This search looked for the biaxial strain in its plane at which TiSnS4 (single layer) had a mean nearest-neighbour distance of 2.4928 Å, within 0.0010 Å. All runs used PBE in VASP. Runs could be carried out only at 0, +1, +2 and +3 %.

The first run, at +2 %, gave 2.5002 Å.

Because stretching a crystal usually moves its atoms apart, a value that was too high pointed towards 0 %. The run at 0 % gave 2.4848 Å.

The last two runs, joined by a straight line, pointed to about +1.0 %. The next run was therefore made at +1 %, the nearest available setting, and gave 2.4925 Å.

The value fell within the tolerance around the target of 2.4928 Å, which ended the search.